**Surface energy among films with (100) faces that contain ruthenium**

In this part we want to find which of 10 films with (100) faces that contain ruthenium has a surface energy of 2.929 J/m², within 0.040 J/m². The surface energy is calculated for one candidate at a time with PBE in the unnamed code.

The table below lists the mean nearest-neighbour distance of each candidate, taken from earlier calculations.

| candidate | crystal structure | film | mean nearest-neighbour distance (Å) |
|---|---|---|---|
| NiRuSiSn(100) | Pmn2_1 | 5.5 Å | 2.358 |
| NiRuGe2(100) | P2_1 | 9.5 Å | 2.431 |
| GdPdRuSi2(100) | I-4m2 | 8.2 Å | 2.519 |
| IrRu2(100) | Immm | 5.4 Å | 2.559 |
| LuRu2Si2(100) | I4/mmm | 8.3 Å | 2.498 |
| Sr2HfRuO6(100) | I4/m | 8.5 Å | 2.074 |
| Al4CuRu(100) | P4/nmm | 6.2 Å | 2.482 |
| ZrNiRuSi2(100) | I-4m2 | 5.8 Å | 2.405 |
| NiRu2Si6(100) | Immm | 7.7 Å | 2.342 |
| VRuN(100) | I-4m2 | 10.1 Å | 2.002 |

For films with (100) faces that contain ruthenium, a larger mean nearest-neighbour distance usually goes along with a higher surface energy, based on earlier results. This helped us choose the next candidate.

For NiRuSiSn(100), our first candidate, we get a surface energy of 1.623 J/m². Since this is too low, the next candidate should have a larger mean nearest-neighbour distance. We chose IrRu2(100) (2.559 Å) and got 2.902 J/m². Since this is within the tolerance of the target, we can stop here.